Screening crystals that contain tungsten for a specified minimum direct gap

For 11 crystals that contain tungsten, the aim was to find one with a minimum direct gap of 1.230 eV, within 0.040 eV. The minimum direct gap was obtained one candidate at a time, with HSE06 in VASP 6.6.1. The crystal structures had been relaxed with rev-vdW-DF2 before these calculations were made. Known values of the mean atomic mass for all candidates are listed below.

| candidate | structure | mean atomic mass (u) |
|---|---|---|
| WMoSe2S2 | P3m1 | 83.64 |
| W2Mo2TeSe7 | P3m1 | 103.33 |
| WMo3O12 | Pm | 41.48 |
| W3MoSe6S2 | P3m1 | 98.78 |
| WMoTe2SeS | P3m1 | 107.67 |
| WMoTe3Se | P3m1 | 123.59 |
| WMo3Te6Se2 | P3m1 | 116.27 |
| WMoTe4 | P-6m2 | 131.70 |
| WMo3S8 | Pmm2 | 60.68 |
| W2Mo2Te6SeS | Pm | 119.68 |
| WMoTe2S2 | P3m1 | 99.85 |

Earlier results for crystals that contain tungsten show that those with a higher mean atomic mass mostly have a smaller minimum direct gap, and this was used to guide the choice of candidates.

The search was started with WMoTe3Se, which gave 1.107 eV.

To bring the result up, W2Mo2Te6SeS was taken next, as its mean atomic mass of 119.68 u is lower. It gave 1.233 eV.

The tolerance is met, so this is the crystal that was being looked for.